The task is to pick from 9 crystals of four elements one whose density is 3.691 g/cm³, to within 0.200 g/cm³. I run PBEsol calculations in VASP for one candidate after another. For every candidate the mean atomic mass is known beforehand:

```
candidate    structure  mean atomic mass (u)
ScAl4InN6         P3m1                    29
NaLiH2S2            Pm                    16
YInNi2O6            R3                    42
Si2GeSnC2           Cm                    45
MnCrInCu          P4mm                    71
Al2Ga2Bi2O9       Pbam                    50
CaTiCd4Sb4        P2/m                   102
ScTaPb2O6        Fm-3m                    74
TaCrCN            P3m1                    65
```

I choose using a trend from earlier results for crystals of four elements: where the mean atomic mass is higher, the density is mostly higher as well.

1. I start with TaCrCN, whose density comes out as 11.210 g/cm³.
2. To bring the value down I need a lower mean atomic mass, so I calculate ScAl4InN6 (29 u) and find 4.101 g/cm³.
3. Too high. I move to a lower mean atomic mass and choose NaLiH2S2 (16 u), which gives 1.604 g/cm³.

I made three runs in total. Taken together with the guiding rule, they narrow the mean atomic mass of the wanted crystal to the range between 16 u and 29 u. Among the candidates still untried, none has a mean atomic mass there, so I end the search without a result. The closest value was 4.101 g/cm³, for ScAl4InN6.